Search over biaxial strain in the (10-10) plane for a target density of Ni3SeO6 (R3)

The question addressed is at which biaxial strain in the (10-10) plane the density of Ni3SeO6 (R3) reaches 6.049 g/cm³, within 0.005 g/cm³. This is answered by PBEsol calculations in the unnamed code. Runs are possible at -0.5, 0, +0.5 and +1 % and at no other settings.

A first run was made at 0 %, giving 6.085 g/cm³. It is known that stretching a crystal usually lowers its density. As the current value is too high, +0.5 % is chosen for the next run, and a value of 6.051 g/cm³ is obtained. As the target is reached within the tolerance, the search is stopped. Two runs were made in all.